**A search among films with (010) faces for a given ionisation energy**

Which of 15 films with (010) faces has an ionisation energy of 4.687 eV, within 0.090 eV? The ionisation energy is calculated with revPBE in SIESTA 5.4.2, one candidate at a time. The calculations used structures previously relaxed with PBEsol. Values of band gap for all candidates are available from previous calculations:

\begin{tabular}{lrrr}
\hline
candidate & crystal structure & film & band gap (eV) \\
\hline
Pb5Te3Se2(010) & C2/m & 12.6 Å & 1.014 \\
AlGaInAs3(010) & Cm & 8.2 Å & 1.208 \\
HfTiO4(010) & P2\_12\_12 & 5.1 Å & 3.058 \\
Ge2Sb2Te5(010) & Cm & 6.0 Å & 0.478 \\
Ca2CuO3(010) & Immm & 7.6 Å & 0.576 \\
Y3AlO6(010) & Cm & 5.2 Å & 3.044 \\
Ga3SbAs2(010) & Imm2 & 18.5 Å & 0.692 \\
YSc2AlN4(010) & Cm & 7.9 Å & 0.473 \\
Li2TiO3(010) & C2/c & 4.3 Å & 2.279 \\
Si3Ge(010) & Cc & 6.7 Å, H-capped & 0.649 \\
La2MgTiO6(010) & P2\_1/c & 11.1 Å & 2.951 \\
Na2LiN3O6(010) & Imm2 & 15.4 Å & 2.183 \\
ScAlN2(010) & C2/m & 7.6 Å & 0.699 \\
CsPbI3(010) & Pnma & 9.5 Å & 2.843 \\
Na2MnCl4(010) & Pbam & 5.9 Å & 2.139 \\
\hline
\end{tabular}

Earlier results for films with (010) faces show that a larger band gap mostly comes with a higher ionisation energy. This trend guides the choice of candidates.

The search starts with Ca2CuO3(010), which gives 3.566 eV. Since the value falls short of the target, a crystal with a larger band gap is chosen next. This is Na2MnCl4(010), at 2.139 eV, which gives 5.092 eV. This is above the target, so the next candidate has a smaller band gap: AlGaInAs3(010), with a band gap of 1.208 eV. It gives 4.934 eV. The value lies above the target, so Pb5Te3Se2(010), whose band gap is smaller at 1.014 eV, is calculated next. It gives 4.340 eV. Outcome of the screening: no match. Expected range of band gap, from the results and the search rule: 1.014 eV to 1.208 eV. Untried candidates in that range: none. Closest computed value: 4.934 eV, for AlGaInAs3(010).